At which thickness of a film with (100) faces does the minimum direct gap of NaGeNO (Pca2_1) reach 2.221 eV? We allow a tolerance of 0.007 eV and find the answer with PBEsol calculations in GPAW. It helps to know from the start that runs are possible only at 5.6, 8.4, 11.2 and 14 Å and at no setting in between.

The first run, at 14 Å, gives 2.362 eV. A value that is too high at an extreme setting narrows the search a good deal: only the settings on one side are left. Following this, we move on to 8.4 Å. The calculation gives 2.249 eV. We moved in the right direction, but not far enough. So we go on to 5.6 Å and get 2.218 eV. That result lies within the tolerance, and we can stop here. The search took three runs.